**A crystal with a chosen density of states near the Fermi level from among crystals of space group R3m that contain tin**

Among 13 crystals of space group R3m that contain tin, we look for one whose density of states near the Fermi level comes to 0.224 states/eV per atom within 0.010 states/eV per atom, calculating the density of states near the Fermi level with PBE in Quantum ESPRESSO for one candidate after another. The mean nearest-neighbour distance of each candidate is already known from earlier calculations and is listed in the following table.

| candidate | mean nearest-neighbour distance (Å) |
|---|---|
| CdSnN2 | 2.1081 |
| Si2Ge5Sn | 2.4856 |
| Si5Ge4Sn | 2.4300 |
| Si2GeSn | 2.4752 |
| MgSnBi2 | 2.9040 |
| Si3Ge5Sn2 | 2.4871 |
| Si3Ge2Sn5 | 2.5584 |
| SnPbBiP | 2.8104 |
| GeSn2C | 2.3512 |
| Ni2Cu3AgSn2 | 2.6099 |
| SiSn | 2.5576 |
| Li3ZnSn | 2.7577 |
| AuSnTeSe | 2.8877 |

Earlier results for crystals of space group R3m that contain tin show that those with a larger mean nearest-neighbour distance mostly have a higher density of states near the Fermi level as well, and this guides the choice among the candidates.

1. For the first candidate, Si3Ge5Sn2, the density of states near the Fermi level is found to be 0.058 states/eV per atom.
2. This is too low, so a crystal with a larger mean nearest-neighbour distance comes next: Li3ZnSn, whose mean nearest-neighbour distance is 2.7577 Å. It gives 0.217 states/eV per atom.

With this value inside the tolerance, the crystal in question has been found.